Using UPET 0.3.1 with PET-MAD-S 1.6, the elastic constant C11 is calculated for one candidate at a time, to find which of 8 crystals of space group P4/nmm that contain palladium has a value of 210 GPa, within 5 GPa. Earlier calculations give the mean nearest-neighbour distance for every candidate, as shown in the following table.

```
candidate  mean nearest-neighbour distance (Å)
PdMoGe                                  2.5501
PdIrGe                                  2.4005
CaPdBN                                  1.8420
HfPdGe                                  2.6088
BaZnPdSb2                               2.9177
LaGaPd2Sb                               2.7459
TaPdGe                                  2.5944
NbPd                                    2.7140
```

Among crystals of space group P4/nmm that contain palladium, the elastic constant C11 has mostly been found to decrease as the mean nearest-neighbour distance becomes larger in earlier results, so this helped decide which candidate to try next.

1. The first calculation is for PdIrGe and gives 222 GPa.
2. Since the result is above the target, a crystal with a larger mean nearest-neighbour distance is chosen next. This is PdMoGe, whose mean nearest-neighbour distance is 2.5501 Å, and it gives 211 GPa.

This matches the target of 210 GPa within the tolerance, so the search among the crystals ends here.